Search over biaxial strain in the (0001) plane for Pb3Se2S (P-3m1). Goal: density 8.267 g/cm³ ± 0.010 g/cm³. Each run uses PBEsol in GPAW. The available settings are limited to -1.5, -0.75, 0, +0.75 and +1.5 %.

Starting at +0.75 %, the calculation gives 8.157 g/cm³. The value is too low. Since stretching a crystal usually lowers its density, the next setting is 0 %, which gives 8.212 g/cm³. From a straight line through the two latest results, the target is expected near -0.75 %. At -0.75 %, the nearest setting available, the result is 8.268 g/cm³. The target is 8.267 g/cm³, and this result is within tolerance. The search ends after three runs.